Screening of crystals that contain gallium by band gap

Goal: find among 11 crystals that contain gallium one with a band gap of 2.543 eV within 0.100 eV. Candidates are calculated one after another using HSE06 in VASP 6.6.1. Geometry relaxation was done separately, using PBE+D3(BJ). The table lists the mean atomic mass of all candidates, known beforehand.

| candidate | mean atomic mass (u) |
|---|---|
| GaIn3Se2S2 (P3m1) | 80 |
| GaAgSeS (P3m1) | 72 |
| AlGaIn2Te2Se2 (Pm) | 92 |
| Ga3InS4 (P3m1) | 57 |
| GaSe (P-6m2) | 74 |
| LiGaS2 (P-4m2) | 35 |
| GaS (R-3m) | 51 |
| AlGa5N6 (P-6m2) | 38 |
| GaTlTeSe (P3m1) | 120 |
| GaInTeSe (P-6m2) | 98 |
| GaCuBr4 (C2/m) | 75 |

The search relies on earlier results for crystals that contain gallium. In these, the band gap is mostly smaller where the mean atomic mass is higher.

AlGaIn2Te2Se2 is calculated first. It gives 0.944 eV. That is too low. Next comes a crystal with a lower mean atomic mass: GaS, at 51 u. It gives 2.346 eV. Linear estimate from the last two results: mean atomic mass of about 45 u. Nearest remaining candidate: AlGa5N6, 38 u. Result: 2.591 eV. The target was 2.543 eV. This crystal meets it. No further candidates are needed.